**In search of the right biaxial strain in the (111) plane: the Fermi velocity of TiN (rock salt)**

At which biaxial strain in the (111) plane does the Fermi velocity of TiN (rock salt) reach 7.12 ×10⁵ m/s, within 0.02 ×10⁵ m/s? Calculations with PBE in Quantum ESPRESSO are used to answer this question. Before these calculations, the structures were relaxed with a different method, PBEsol. Within this study, a crystal can be computed at 0, +0.8, +1.6 and +2.4 % only.

A first calculation at 0 % yields 7.23 ×10⁵ m/s.

With the extreme setting of the first run giving too high a result, every remaining candidate lay on a single side of it. Of these, +1.6 % was tried next, and the calculation returned 7.01 ×10⁵ m/s.

A straight line through the last two runs reaches the target at about +0.80 %. The nearest available setting is +0.8 %, which gives 7.12 ×10⁵ m/s.

The result falls within the tolerance, which concludes the search.